### Which of the crystals that contain sulfur reaches a target band gap

Calculations with G0W0@PBE, run in VASP 6.6.1, are made one candidate at a time to find which of 10 crystals that contain sulfur reaches a band gap of 2.2 eV, within 0.1 eV. The structures used here come from an earlier relaxation with PBEsol. Each candidate is listed here with its mean atomic mass, which needs no new calculation.

```
candidate,mean atomic mass (u)
KAg2PS4 (I-42m),51.76
NaHS (P2_1/m),18.69
SrS2 (I4/mcm),50.58
Pb2TeS (P3m1),143.51
ZnCdSeS (Pmm2),72.21
RbLiS (P6_3/mmc),41.49
Cd2SeS (R3m),83.96
Zn2HgSeS2 (P3m1),79.07
Ba2MgSO6 (Fm-3m),42.70
YAlS3 (R-3c),42.41
```

For crystals that contain sulfur, earlier results suggest that the mean atomic mass and the band gap tend to move in opposite directions. Candidates with a higher mean atomic mass are therefore expected to have a smaller band gap.

We start with SrS2, which gives 2.7 eV.

The result lies above the target. The next candidate therefore has a higher mean atomic mass: ZnCdSeS, at 72.21 u, which gives 1.8 eV.

A linear estimate from the last two results places the target near a mean atomic mass of 62.60 u. The closest remaining candidate is KAg2PS4 (51.76 u), which yields 2.2 eV.

The result is close enough to 2.2 eV, so this crystal is the one the search was looking for.